Finding the biaxial strain in the (0001) plane that gives Ti3P2S3 (P-62m) the wanted mean nearest-neighbour distance

At which biaxial strain in the (0001) plane does the mean nearest-neighbour distance of Ti3P2S3 (P-62m) come to 2.4290 Å, within 0.0010 Å? We answer this with calculations using PBE in SIESTA. The settings available for the runs were -1.5, -1, -0.5 and 0 %, and no others.

Starting with 0 %, we get 2.4549 Å.

The value so far is too high. Since stretching a crystal usually moves its atoms apart, the next setting should lie on the side that corrects this, so we try -1 %, which gives 2.4392 Å.

A linear estimate from the last two runs puts the target near -1.65 %, so we run at -1.5 %, the closest setting available, and get 2.4294 Å.

The result is within the tolerance, so the search is complete after three runs in total.

For reference, every run from this section is collected in the following table, in the order it was carried out.

| strain (%) | mean nearest-neighbour distance (Å) |
|---|---|
| 0 | 2.4549 |
| -1 | 2.4392 |
| -1.5 | 2.4294 |